We search 15 crystals that contain aluminium for a band gap of 2.386 eV, within 0.100 eV, calculating one candidate at a time with PBEsol in ABINIT 10.8.3.

The following table lists the mean atomic mass of each candidate, which is already available.

\begin{tabular}{lrr}
\hline
candidate & structure & mean atomic mass (u) \\
\hline
TiNbAlC & P6\_3mc & 44.9 \\
AlAg7 & Fm-3m & 97.8 \\
Al3Ga2P5 & R3m & 37.5 \\
AlGaInSb3 & P3m1 & 96.1 \\
Al2RhRu & Heusler & 64.5 \\
ScAlInN3 & P3m1 & 38.1 \\
AlB3As4 & P-43m & 44.9 \\
LiAlO2 & P4\_12\_12 & 16.5 \\
AlSb & wurtzite & 74.4 \\
Sc2AlInN4 & P4/mmm & 36.0 \\
MgAl2S4 & spinel & 29.5 \\
AlGaPN & Pmm2 & 35.4 \\
TiTaAlC & P6\_3mc & 67.0 \\
AlGa & Cmmm & 48.4 \\
ZnAl2Se4 & I-4 & 62.2 \\
\hline
\end{tabular}

Among crystals that contain aluminium, a higher mean atomic mass has mostly gone with a smaller band gap in earlier results, and the search uses this as a guide.

We start with Al2RhRu, which gives 0.000 eV.

Being below the target, this calls for a lower mean atomic mass. LiAlO2, at 16.5 u, gives 4.597 eV.

From a straight line through the two latest results, the target corresponds to a mean atomic mass of roughly 39.6 u. Among the remaining crystals, ScAlInN3 (38.1 u) is closest. Its result is 1.621 eV.

A straight line through the last two results puts the target at a mean atomic mass of about 32.5 u. Of the remaining candidates, AlGaPN comes nearest (35.4 u) and gives 0.000 eV.

AlGaPN does not follow the expected trend: its result moved away from the target. Other factors besides the mean atomic mass matter, and further candidates are calculated. Being below the target, this calls for a lower mean atomic mass. MgAl2S4, at 29.5 u, gives 2.419 eV.

This crystal satisfies the tolerance and is the one looked for, and the search concludes after five runs.